This search varies the pressure for Al4In3As4P3 (R3m). The target is a lattice parameter c of 68.840 Å, give or take 0.060 Å. The calculations use GFN1-xTB in tblite. The runs are limited to 0, 1.5, 3 and 4.5 GPa.

The first run, at 0 GPa, gives 69.312 Å. So far the result is too high. Since pressure usually shortens the lattice parameters, the next run uses 1.5 GPa. The result is 68.871 Å. This is within the tolerance of the target, 68.840 Å. The search ends here, after two runs.